**Finding the biaxial strain in the (001) plane at which Ba2HfTiO6 (P4mm) reaches a target strain normal to the plane**

To answer at which biaxial strain in the (001) plane the strain normal to the plane of Ba2HfTiO6 (P4mm) reaches 2.3 % within 0.2 %, runs with PET-OMat-S in UPET are carried out. Within this work, runs are possible at -2.4, -1.2, +1.2 and +2.4 % and at no other settings.

First, -1.2 % is tried, giving 1.0 %. It is known that a crystal that is stretched in a plane usually gets thinner across it. With the present value too low, the next run therefore uses -2.4 %, which yields 2.3 %. This is within the tolerance, so the search ends here.